# Searching crystals that contain tin for a wanted minimum direct gap

Here is how I searched 14 crystals that contain tin for a minimum direct gap of 4.3 eV, within 0.2 eV. The runs used LAK in VASP, one candidate at a time. I didn't relax the structures with the method used here. They had been relaxed with PBEsol beforehand. Here are the candidates with their known mean atomic masses:

<table>
<tr><th>candidate</th><th>structure</th><th>mean atomic mass (u)</th></tr>
<tr><td>Si5GeSn2</td><td>Cm</td><td>56</td></tr>
<tr><td>GeSnCO</td><td>R3m</td><td>55</td></tr>
<tr><td>SnPb4S5</td><td>I4/mmm</td><td>111</td></tr>
<tr><td>Ge2SnS3</td><td>P3m1</td><td>60</td></tr>
<tr><td>WSnO5</td><td>I4mm</td><td>55</td></tr>
<tr><td>SrSnS2</td><td>Pmm2</td><td>68</td></tr>
<tr><td>Si3Sn</td><td>Fmm2</td><td>51</td></tr>
<tr><td>Si2SnO6</td><td>C222</td><td>30</td></tr>
<tr><td>Si7Sn</td><td>P-43m</td><td>39</td></tr>
<tr><td>HfTiSn2O6</td><td>P4/mmm</td><td>56</td></tr>
<tr><td>Si3SnO8</td><td>C2</td><td>28</td></tr>
<tr><td>Sr2ZrSnO6</td><td>P4/mmm</td><td>48</td></tr>
<tr><td>Si4GeSnO12</td><td>C2</td><td>28</td></tr>
<tr><td>SnPb3Te2Se2</td><td>C2/m</td><td>144</td></tr>
</table>

Earlier results help here. For crystals that contain tin, those with a higher mean atomic mass mostly show a smaller minimum direct gap. So the mean atomic mass guides the search.

First up was GeSnCO. The result was 2.1 eV. The value was too low, so the next candidate needed a lower mean atomic mass. Si3SnO8 has 28 u. Its result was 4.2 eV. This one fits, so I stopped here.